In this part we want to find the number of layers at which the minimum direct gap of SnSeS (P3m1) reaches 1.05 eV, within 0.03 eV. To answer this we ran calculations with LDA in GPAW. The geometries were relaxed first, using PBE+D3(BJ), and then kept fixed for these calculations. The runs were limited to 1, 2, 3 and 5 layers, so no other settings were available to us.

The run at 5 layers comes out at 0.63 eV. The value from the first run, at the extreme setting, was too low. With only one direction left to go, we moved on to 3 layers. This run gave 0.93 eV. The last step went the right way but not far enough, so we went on to 1 layer. It gives 1.24 eV. The target lies between the results at 1 layer and 3 layers, so we tried 2 layers, which lies between them. It gives 1.06 eV. This is close enough to 1.05 eV, and we are done after four runs.

All of the runs described so far are summarised in the table below, in the order in which they were made.

| layers | minimum direct gap (eV) |
|---|---|
| 5 | 0.63 |
| 3 | 0.93 |
| 1 | 1.24 |
| 2 | 1.06 |